## Adjusting biaxial strain in the (0001) plane to reach a target density for AlIn3N4 (R3m)

Calculations with CHGNet 0.3.0+D3(BJ) in the chgnet package are used to find the biaxial strain in the (0001) plane that gives AlIn3N4 (R3m) a density of 6.26 g/cm³, with a tolerance of 0.01 g/cm³. Runs are available at -0.8, 0, +0.8 and +1.6 % and at no intermediate or further settings.

Starting at 0 %, the calculated value is 6.20 g/cm³. Because stretching a crystal usually lowers its density, a value that is too low indicates which side to search. The next setting was -0.8 %, and the result was 6.26 g/cm³. This is within the tolerance, so the search ends after two runs.